### Share of N replaced by C as a control on the density of HfN (rock salt)

For HfN (rock salt), the question is which share of N replaced by C yields a density of 14.035 g/cm³ within 0.060 g/cm³. Calculations with PET-OMAD-S, carried out in UPET, provide the answer. Calculations are available only at the following settings: 0, 25, 50, 75 and 100 %.

The first run, at 25 %, gives 13.780 g/cm³.

The value is too low, but with only one point the direction is unclear. A run at 0 % gives 14.059 g/cm³.

With the result now inside the tolerance, the search ends. It required two runs in all.

Interpolated between the runs, the setting for exactly 14.035 g/cm³ is about 2.2 %.